Calculations with PBEsol in VASP 6.6.1 are used to find the biaxial strain in the (0001) plane at which the in-plane stress of MgGeN2 (P3m1) comes to 8.744 GPa, allowing a deviation of 1.000 GPa. Calculations can be performed only at the following settings: -3, -1.5, +1.5 and +3 %.

Starting at −3 %, one obtains −10.865 GPa. At this stage the result is too low. It is known that more stretching needs more tensile stress, and the search therefore moves to +1.5 %, where the value is 4.423 GPa. A linear estimate from the last two results places the target near +2.8 %. The run is therefore made at +3 %, the closest setting available, and yields 8.200 GPa. The deviation from the target is within the tolerance, and the search ends here.